The aim is to find a crystal among 9 crystals with the rock-salt structure whose elastic constant C12 is 109 GPa, accurate to 4 GPa. Candidates are run one at a time with PW91 in SIESTA.

From previous calculations, the volume per atom of each candidate is as follows.

```
candidate  volume per atom (Å³)
ZrSi                       19.8
MgSe                       21.2
ZrAs                       20.7
KF                         19.7
NbC                        11.3
HfC                        12.6
MgTe                       27.1
LaN                        18.9
CsF                        27.8
```

Previous results for crystals with the rock-salt structure point to a trend: a larger volume per atom mostly comes with a lower elastic constant C12. The search follows this trend.

Starting with ZrSi, the result is 37 GPa. This is below the target, so we move to a crystal with a smaller volume per atom, namely NbC (11.3 Å³), which gives 122 GPa. From a straight line through the last two results, the volume per atom we want is about 12.6 Å³. The nearest remaining candidate is HfC (12.6 Å³), giving 107 GPa. That makes this the crystal we were after, and the search is complete.